Which of 11 crystals of space group P4/mmm has a formation energy of -3.7296 eV/atom, within 0.1000 eV/atom, is determined with r2SCAN in the unnamed plane-wave code, the formation energy being calculated for one candidate at a time.

Values of the volume per atom, obtained in earlier calculations, are given for each candidate in the following table.

| candidate | volume per atom (Å³) |
|---|---|
| Sn4Te2SeS | 29.320 |
| NiCu2Ag | 12.599 |
| YAlBi2O6 | 13.305 |
| Li2TiMoO6 | 11.232 |
| CoCuSn4 | 20.516 |
| Al8NiCuW2 | 17.420 |
| TiNbAl5W | 15.777 |
| BaCaSn2O6 | 13.513 |
| TiNi | 13.190 |
| ZrHf3O8 | 10.835 |
| TaNb3 | 18.026 |

Among crystals of space group P4/mmm, a higher formation energy is mostly seen where the volume per atom is larger, according to earlier results. This guides the selection.

The first candidate is TiNbAl5W, for which a formation energy of -0.2688 eV/atom is obtained. The value lies above the target. The next candidate, ZrHf3O8, has a smaller volume per atom (10.835 Å³) and yields -3.7131 eV/atom. The target is met by this crystal, so no further candidates are examined.